At which strain along [0001] under uniaxial stress does the minimum direct gap of Mg6ZnS7 (R-3m) reach 2.164 eV, give or take 0.005 eV? Calculations with PBEsol in VASP 6.6.1 can answer that. Results can be obtained for -2, -1, 0, +1 and +2 % and nothing in between.

The first run, at 0 %, gives 2.218 eV. That lies above the target. To see which way to go, a second run is made at -2 %, and it gives 2.260 eV.

A straight line through the last two runs reaches the target at about +2.6 %. The nearest available setting is +2 %, which gives 2.161 eV. This is close enough to the target of 2.164 eV, and the search stops.